At which pressure does the band gap of Sr2ZrO4 (I4/mmm) come to 3.30 eV, within 0.01 eV? Calculations with PBE in CP2K answer this. Calculations can be carried out for 0, 4, 8 and 12 GPa only, and at no other setting.

The first run, at 0 GPa, gives 3.22 eV. The extreme setting used first gave a value below the target, so the search continues on one side only, with 4 GPa. The result is 3.27 eV. A straight line through the last two runs reaches the target at about 6.4 GPa. The nearest available setting is 8 GPa, which gives 3.30 eV. The target of 3.30 eV is met within tolerance, and the search stops here.

Runs described above, in the order in which they were made:

```
pressure (GPa)  band gap (eV)
0                        3.22
4                        3.27
8                        3.30
```